Search over share of Al replaced by Si for Al2Ru (Fddd): the lattice parameter b should come to 7.9737 Å within 0.0005 Å. Calculations: PBEsol, the unnamed code. Only the settings 0, 3.12, 6.25 and 25 % are open for runs.

First run at 25 %: 7.9562 Å.

With the first run at one end of the range and its value too low, there is only one direction left to search. 3.12 % comes next and yields 7.9739 Å. That lies close enough to the target of 7.9737 Å, and the search stops here after two runs.